For Cd2Ge2AsP3 (C2), which strain along [100] under uniaxial stress gives a maximum zone-centre phonon frequency without LO shift of 393.32 cm⁻¹ within 0.90 cm⁻¹? Calculations with HSE06 in the unnamed plane-wave code answer this. The calculations cover -2, -1, 0, +1 and +2 %. No other settings are available.

The first run is at 0 %. It gives 385.16 cm⁻¹. The result falls short. A second setting is needed to see the slope. At +2 % we get 376.19 cm⁻¹. A linear estimate puts the target near -1.8 %. The run at -2 %, the nearest available, gives 393.38 cm⁻¹. This falls within the tolerance, and the search is done.